## AlAs (zinc blende): finding the thickness of a film with (110) faces that gives the wanted electron affinity

This report tracks a search: we vary the thickness of a film with (110) faces for AlAs (zinc blende) until its electron affinity reaches 4.31 eV within 0.03 eV, calculating with r2SCAN in VASP. At present the workflow accepts just the settings 6, 10, 14.1 and 18.1 Å.

The first run, at 10 Å, gives 4.45 eV. This is too high, and one run does not show which way to go, so we make a second run at 14.1 Å. It gives 4.40 eV. We move in the right direction but fall short, so the next run is at 18.1 Å, further on. It yields 4.30 eV. The result matches 4.31 eV within the tolerance, and the search stops after three runs.